Target density of Al2Ga3InP6 (Cm): scan in biaxial strain in the (100) plane

At which biaxial strain in the (100) plane does Al2Ga3InP6 (Cm) reach a density of 3.568 g/cm³, within 0.009 g/cm³? This is determined by calculations with PBE in VASP 6.6.1. No runs are provided outside the set 0, +0.8, +1.6 and +2.4 %.

At 0 %, the first calculation yields 3.592 g/cm³.

+0.8 % is chosen next. The value so far is too high, and stretching a crystal usually lowers its density. The run with +0.8 % gives 3.548 g/cm³.

Result: no setting within the tolerance. Neighbouring settings 0 % and +0.8 % give values on either side of 3.568 g/cm³. The nearer one is +0.8 %, at 3.548 g/cm³. Interpolating linearly, 3.568 g/cm³ would be reached at about +0.44 %.